At which thickness of a film with (11-20) faces does the electron affinity of MgZn2O3 (P3m1) reach 4.056 eV, within 0.020 eV? Calculations with PBE+D3(BJ) in VASP answer this. The atomic positions and cell shapes are relaxed beforehand with PBE. We can compute the crystal only at 4.9, 6.5, 8.2 and 9.8 Å.

We start at 6.5 Å and obtain 3.898 eV. Too low. To find the direction, we add a run at 9.8 Å and obtain 4.049 eV. The value falls inside the tolerance around the target, which ends the search after two runs.